Goal: a density of 5.329 g/cm³ for GaInSbP (Pmm2), within 0.020 g/cm³, by choice of biaxial strain in the (100) plane. The runs are done with PBEsol in VASP. The calculations can be set up for the following settings and no others: -2.4, -1.2, 0, +1.2 and +2.4 %.

The first run, at +1.2 %, gives 5.131 g/cm³.

The value so far is too low. Since stretching a crystal usually lowers its density, the next run uses −1.2 %. It gives 5.300 g/cm³.

The last step went the right way but not far enough. The next run, at −2.4 %, gives 5.378 g/cm³.

The settings −2.4 % and −1.2 % are neighbours, and the target of 5.329 g/cm³ lies between their results. Neither result is within the tolerance. The closest is −1.2 %, with 5.300 g/cm³. A straight line between the two results reaches the target at about −1.6 %.